This part of the data set records a search for the pressure that brings the lattice parameter a of ZnSe2C2 (Pc) to 5.1863 Å, to within 0.0200 Å, using calculations with LDA in CP2K. Calculations in this data set can be run only at 0, 2, 4, 6 and 8 GPa, and no intermediate settings are available.

A first calculation at 6 GPa returns 4.8983 Å. The value so far was too low, and since pressure usually shortens the lattice parameters, the search moved to 2 GPa, which gave 5.0628 Å. A straight line through the last two runs reaches the target at about -1.0 GPa. The nearest available setting is 0 GPa, and the run there gives 5.1809 Å. This meets the target of 5.1863 Å within the tolerance, and the search stopped after three runs in total.